Matching a required minimum optical phonon frequency within a set of crystals of two elements

Let us find, among 14 crystals of two elements, one whose minimum optical phonon frequency is 143 cm⁻¹ within 10 cm⁻¹. We calculate the candidates one by one with LDA in VASP 6.6.1. The table below lists the volume per atom of each candidate, known from earlier calculations.

```
candidate   structure  volume per atom (Å³)
GaPd2           P-62m                  14.0
LuH2         fluorite                   9.9
InAu3      Cu3Au type                  17.5
MgAg2            Immm                  16.6
WMo              Cmmm                  15.3
TiMo             Cmmm                  15.0
Li3Au           Fm-3m                  14.2
CoMo           P4/mmm                  12.2
BaS         NiAs type                  31.0
TiMo2       CdI2 type                  15.0
NiSi2        fluorite                  12.8
NiTe        NiAs type                  17.3
Si3C            P-4m2                  14.4
Ti2Ag          I4/mmm                  16.0
```

Earlier results for crystals of two elements show that those with a larger volume per atom mostly have a lower minimum optical phonon frequency. We use this to guide the choice.

Starting with Li3Au, we get 188 cm⁻¹.

Since the result exceeds the target, the next candidate has a larger volume per atom. This is TiMo (15.0 Å³), which gives 185 cm⁻¹.

That's above the target. Next is Ti2Ag, whose volume per atom is larger at 16.0 Å³, and it gives 132 cm⁻¹.

Since the result is too low, WMo comes next. Its volume per atom of 15.3 Å³ is smaller. The calculation gives 144 cm⁻¹.

That matches the target of 143 cm⁻¹, so the search ends with this crystal.